Runs with PBE+D3(BJ) in CP2K determine the biaxial strain in the (11-20) plane at which ZnSnN2 (R3m) has a density of 6.117 g/cm³, within 0.010 g/cm³. Only the settings 0, +0.75, +1.5 and +2.25 % are available for this search.

At 0 %, the first calculation gives 6.313 g/cm³.

The value so far is too high. Since stretching a crystal usually lowers its density, the search moves to +1.5 %, which gives 6.186 g/cm³.

A straight line through the last two runs reaches the target at about +2.31 %. The nearest available setting is +2.25 %, and it gives 6.120 g/cm³.

This lies within the tolerance, so the search stops here.